### Screening films that contain scandium for a specified band gap

A crystal with a band gap of 1.8 eV, within 0.2 eV, was sought among 13 films that contain scandium. The band gap was calculated for one candidate after another with PBEsol in Quantum ESPRESSO. For each candidate the mean nearest-neighbour distance was known beforehand from earlier calculations, as shown in the following table.

```
candidate	crystal structure	film	mean nearest-neighbour distance (Å)
ScAuO2(10-10)	P6_3/mmc	8.4 Å	2.03
Sc2AlGaN4(110)	P4/mmm	6.5 Å	2.07
YSc4N5(001)	I4/m	4.6 Å	2.13
YSc2(11-20)	R-3m	8.4 Å	3.14
Ca3Sc2Si5(001)	–	10 Å, Sc at the surface	2.68
Y2Sc2InN5(010)	Immm	7.0 Å	2.26
ScAsO4(110)	I4_1/amd	9.5 Å	1.78
Sc3AlInN5(010)	Cm	8.9 Å	2.13
La2ScAlO6(11-20)	R-3	5.6 Å	1.98
Sc2O3(0001)	P-3m1	11.1 Å	2.10
ScGaIn2N4(110)	–	9 Å, Ga at the surface	2.18
YSc2In3N6(100)	C2/m	14.7 Å	2.20
ScSi(001)	Cmcm	7.3 Å	2.55
```

The candidates were chosen with the help of earlier results for films that contain scandium, in which a larger mean nearest-neighbour distance mostly goes together with a smaller band gap.

1. A value of 0.0 eV was obtained for ScGaIn2N4(110), the first candidate.
2. To bring the result up, ScAsO4(110) was taken next, as its mean nearest-neighbour distance of 1.78 Å is smaller. It gave 3.2 eV.
3. The last two results, joined by a straight line, reach the target at a mean nearest-neighbour distance of about 1.96 Å. The candidate nearest to this, La2ScAlO6(11-20) (1.98 Å), gave 3.8 eV.
4. Against the rule of thumb, La2ScAlO6(11-20) took the result further from the target. Evidently the mean nearest-neighbour distance is not the only thing that matters, and the search went on. To bring the result down, YSc4N5(001) was taken next, as its mean nearest-neighbour distance of 2.13 Å is larger. It gave 0.5 eV.
5. A straight line through the last two results puts the target at a mean nearest-neighbour distance of about 2.07 Å. Of the candidates left, Sc2AlGaN4(110) comes nearest (2.07 Å), and it gave 0.3 eV.
6. For Sc2AlGaN4(110), the result went the wrong way, which shows that the mean nearest-neighbour distance does not decide everything. The search was continued from there. To bring the result up, ScAuO2(10-10) was taken next, as its mean nearest-neighbour distance of 2.03 Å is smaller. It gave 1.9 eV.

With this value the target of 1.8 eV is reached within the tolerance, and this crystal was taken as the answer after six runs.